## Selecting from crystals that contain zirconium by volume per atom

The search covers 10 crystals that contain zirconium and looks for a volume per atom of 11.8 Å³ ± 0.6 Å³. Each candidate gets its own vdW-DF-cx calculation in SIESTA. For every candidate, the mean atomic mass is known in advance:

| candidate | structure | mean atomic mass (u) |
|---|---|---|
| ZrSiC2 | P6_3mc | 35.8 |
| ZrVSi2 | Immm | 49.6 |
| ZrHf3Se8 | C2/m | 104.9 |
| Zr2HfTi3H6 | Pm | 42.5 |
| BaZrO3 | cubic perovskite | 55.3 |
| ZrSe2 | P4_2/nmc | 83.1 |
| ZrHfSe4 | C2/m | 97.6 |
| ZrSiO4 | Cmmm | 30.6 |
| ZrTi2VC4 | Pmmm | 35.7 |
| ZrO2 | P2_1/c | 41.1 |

The choice follows a trend seen in earlier results for crystals that contain zirconium. Those with a higher mean atomic mass mostly have a larger volume per atom.

1. The search begins with ZrTi2VC4, whose volume per atom is 10.4 Å³.
2. The value is too low. Next comes Zr2HfTi3H6, with a higher mean atomic mass of 42.5 u, and it gives 11.3 Å³.

This crystal is the one the search looks for, and the search ends after two runs.